### Minimum direct gap screening across crystals that contain boron

Among 11 crystals that contain boron, a crystal with a minimum direct gap of 1.82 eV ± 0.20 eV is sought. Candidates are calculated one by one with PBEsol in VASP.

The candidates and their formation energy, taken from earlier calculations:

| candidate | formation energy (eV/atom) |
|---|---|
| Ga2B3P5 (Imm2) | -0.25 |
| AlInBN3 (Cm) | -0.69 |
| ScBO3 (R-3c) | -3.11 |
| In2B3N5 (Imm2) | -0.36 |
| Ga2InB2P5 (I-4m2) | -0.11 |
| AlB4P4N (R3m) | -0.59 |
| SrAl2B2O7 (R32) | -2.91 |
| B6P (R-3m) | -0.29 |
| Na3Ta2NbB2O12 (Amm2) | -2.60 |
| B3P2N (P3m1) | -0.31 |
| YSc3B4O12 (R32) | -3.12 |

Among crystals that contain boron, a higher formation energy mostly goes with a smaller minimum direct gap, according to earlier results. The choice of the next candidate follows this trend.

Starting with In2B3N5 gives 1.34 eV.

Since the result falls short of the target, the search turns to AlInBN3, whose formation energy is lower, at -0.69 eV/atom. Its result is 1.74 eV.

AlInBN3 gives 1.74 eV and so meets the target.